**Searching films that contain oxygen for a target ionisation energy**

Which of 12 films that contain oxygen has an ionisation energy of 5.223 eV, within 0.100 eV? We calculate the ionisation energy one candidate at a time with PBE in SIESTA. The table below lists the mean nearest-neighbour distance of each candidate from earlier calculations.

```
candidate         crystal structure                    film  mean nearest-neighbour distance (Å)
BaSr2PbO4(11-20)                  –  8 Å, Pb at the surface                               2.3654
IrWO4(100)                  P-42_1m                   9.2 Å                               1.9195
YScO3(11-20)                   P3m1                   3.5 Å                               2.0229
TiO2(001)                  P4_2/mnm                   8.9 Å                               1.8086
Cu2GeO4(101)                  I-42m                   4.1 Å                               1.8167
Sr2SO(11-20)                   R-3m                   5.9 Å                               2.5975
Ba2LaTaO6(010)                 C2/m                   6.1 Å                               2.1541
ZrO2(100)                  P4_2/nmc                   5.4 Å                               2.0697
Ba2CuO3(010)                   Immm                   8.2 Å                               2.1745
HfO2(100)                  P4_2/nmc                   8.9 Å                               2.0646
MgO(001)                  rock salt                   8.5 Å                               2.1270
CaSc2CO2(100)                I4/mmm                   3.9 Å                               2.1028
```

For films that contain oxygen, earlier results link a larger mean nearest-neighbour distance to a lower ionisation energy in most cases, and we pick candidates accordingly.

First comes BaSr2PbO4(11-20), with a result of 3.490 eV. Too low, so we pick CaSc2CO2(100), with a smaller mean nearest-neighbour distance of 2.1028 Å, and get 1.860 eV. Contrary to the rule of thumb, the value for CaSc2CO2(100) lies further off, so the mean nearest-neighbour distance is not the whole story. Since the value is too low, we try TiO2(001), which has a smaller mean nearest-neighbour distance (1.8086 Å). It gives 6.109 eV. A straight line through the last two results puts the target at a mean nearest-neighbour distance of about 1.8699 Å. Of the crystals left, IrWO4(100) comes nearest, with 1.9195 Å. It gives 5.264 eV. The search therefore ends with this crystal as the one we are looking for.